Among 12 crystals that contain gallium, we look for a band gap of 2.756 eV with a tolerance of 0.070 eV. The band gap of each candidate is calculated with rVV10 in VASP, one at a time.

Before choosing, we collect what is already known. Earlier calculations provide the volume per atom for each candidate:

```
candidate  structure  volume per atom (Å³)
Ga2O3           C2/m                11.113
NaGaO2          R-3m                10.745
GaB2As3         Imm2                17.112
GaInSbN          R3m                21.349
Ga2B2PN3        Pmm2                14.029
Ga2PN           P3m1                16.417
GaB3Sb2N2       Pmm2                15.981
GaB3As2N2       Pmm2                14.683
GaInSe2       I4/mcm                26.857
GaSe          P6_3mc                25.779
GaP         wurtzite                21.123
GaS         P6_3/mmc                22.237
```

For crystals that contain gallium, earlier results give a useful rule: when the volume per atom is larger, the band gap is mostly smaller. The choice below follows this rule. Starting with GaB3Sb2N2, we obtain 0.000 eV. The result is below the target. The next choice is a crystal with a smaller volume per atom: NaGaO2, at 10.745 Å³. It gives 2.765 eV. This crystal meets the target of 2.756 eV within the tolerance. The search ends here, after two runs.